For Cu3SbS4 (I-42m), we look for the biaxial strain in the (001) plane that brings the mean nearest-neighbour distance to 2.2840 Å, allowing a tolerance of 0.0008 Å. Each run is a PBEsol calculation in VASP. We are restricted here to a fixed set of settings, namely -1, 0, +1 and +2 %.

We begin at +1 %, which gives 2.2934 Å. We know that stretching a crystal usually moves its atoms apart. With the current value too high, this points to 0 % as the next setting, and the run there gives 2.2883 Å. Fitting a straight line to the last two points, we expect the target at roughly -0.8 %. The closest available choice, -1 %, yields 2.2835 Å. This is within the tolerance, so the search ends here.